The question was at which pressure the volume per atom of Nb3VN4 (R-3m) would reach 10.033 Å³, within 0.020 Å³. Calculations with PBE in VASP 6.6.1 were used to answer it. Calculations could be performed at 0, 4, 8 and 16 GPa, and at these settings alone.

Starting at 16 GPa, the calculation gave 9.820 Å³. Because pressure lowers the volume per atom, and the value up to this point was too low, 4 GPa was taken as the next setting. It yielded 10.165 Å³.

The last two runs, joined by a straight line, pointed to about 8.6 GPa. The next run was therefore made at 8 GPa, the nearest setting available, and gave 10.043 Å³. It fell within the tolerance, so the search stopped at this point.